### Searching among crystals of space group Cm that contain phosphorus for a given band gap

Among 9 crystals of space group Cm that contain phosphorus, we look for one whose band gap is 0.6 eV, allowing 0.1 eV. Each candidate's band gap is calculated in turn using RPBE in GPAW. The calculations use crystal structures that had already been relaxed with another method, PBEsol.

The table below gives the mean atomic mass of each candidate, which is already known.

```
candidate      mean atomic mass (u)
Au4Pb2SbAs2P                  150.5
Al2In4Sb2AsP3                  77.1
Ga2In4Sb2AsP3                  84.2
Al3Ga5As4P4                    53.3
Al2Ga4SbP5                     50.8
GaIn4AsP4                      72.8
AlGaIn2P4                      56.3
Au4Pb2SbP3                    141.7
Al2GaIn3As3P3                  65.5
```

To decide which candidate to try, we rely on earlier results for crystals of space group Cm that contain phosphorus, in which those with a higher mean atomic mass mostly have a smaller band gap. Al3Ga5As4P4 is calculated first, and its band gap is 1.5 eV. That is too high, so the next candidate should have a higher mean atomic mass: Ga2In4Sb2AsP3, with 84.2 u, which gives 0.0 eV. The linear estimate from the last two results is a mean atomic mass of roughly 71.8 u. Among those left, GaIn4AsP4, at 72.8 u, is nearest, and its calculation gives 0.6 eV. This crystal satisfies the target of 0.6 eV, which ends the search.